# Which pressure brings Al3AsP2 (P3m1) to the wanted density?

Our target is a density of 2.884 g/cm³ for Al3AsP2 (P3m1), within 0.007 g/cm³. We vary the pressure and calculate each setting with PBEsol in VASP. We restrict the search to 0, 1, 2 and 4 GPa, since the setup allows runs at these settings only.

We begin with a run at 0 GPa, which gives 2.836 g/cm³. The result so far is too low. Since pressure raises the density, the search moves to 2 GPa, which gives 2.903 g/cm³. Drawing a straight line through the last two results, we expect the target at about 1.4 GPa. The closest setting we can use is 1 GPa, which gives 2.870 g/cm³. No setting meets the tolerance. The neighbouring settings 1 GPa and 2 GPa bracket 2.884 g/cm³, and 1 GPa comes closest with 2.870 g/cm³. Interpolating linearly between them puts the target at about 1.4 GPa.